At which strain along [100] under uniaxial stress does the uniaxial stress of SrCuTeF (P4/nmm) come to -0.5 GPa, within 0.1 GPa? Calculations with CHGNet 0.3.0 in the chgnet package are used to answer this. Calculations are available only at the following settings: -2.4, -1.2, +1.2 and +2.4 %.

A first calculation at -2.4 % gives -1.1 GPa.

As the result to date is too low, and because more stretching needs more tensile stress, the search moves to +1.2 %. This gives 0.5 GPa.

The last two runs, joined by a straight line, point to about -1.0 %. The nearest setting that can be used is -1.2 %, giving -0.5 GPa.

As this falls within the tolerance, the search is complete.